Searching single layers for a given electron affinity

Among 8 single layers, we seek an electron affinity of 4.047 eV, within 0.100 eV. Each trial is one PBEsol+U calculation in VASP.

From earlier calculations, the candidates have the following values of band gap.

\begin{tabular}{lr}
\hline
candidate & band gap (eV) \\
\hline
CrGaS2I2 & 0.5 \\
NiI2 & 1.3 \\
ZnH2O2 & 2.5 \\
CaH2O2 & 3.7 \\
WMoS4 & 1.8 \\
MgH2O2 & 3.3 \\
WMoS2O2 & 1.2 \\
CdH2O2 & 2.2 \\
\hline
\end{tabular}

Guide: in earlier results for single layers, the electron affinity is mostly smaller where the band gap is larger. We start with WMoS2O2: 4.370 eV. Since the value is too high, NiI2 follows, its band gap being larger at 1.3 eV. It yields 4.428 eV. NiI2 goes the wrong way, contrary to the rule of thumb. So band gap is not the whole story. We go on. To bring the value down, we choose a larger band gap. WMoS4 has 1.8 eV and gives 4.056 eV. Its value matches 4.047 eV within the tolerance, so this is the crystal looked for.